We ask what share of Gd replaced by Y brings the mean nearest-neighbour distance of Gd2CuO4 (I4/mmm) to 2.1445 Å, allowing a deviation of 0.0009 Å. The answer is sought through calculations with MACE-MPA-0 in MACE 0.3.16. Runs are possible at no settings other than 0, 25, 50, 75 and 100 %, so the question can be answered only to within the spacing of this set.

Starting at 75 %, one obtains 2.1284 Å. This is too low, and since a single run does not show which way to go, a second run is made at 25 %. It gives 2.1328 Å. Moving on in the same direction, as the last step did not go far enough, we reach 0 %, where the calculation gives 2.1449 Å. This meets the target 2.1445 Å within the tolerance, which concludes the search after three runs.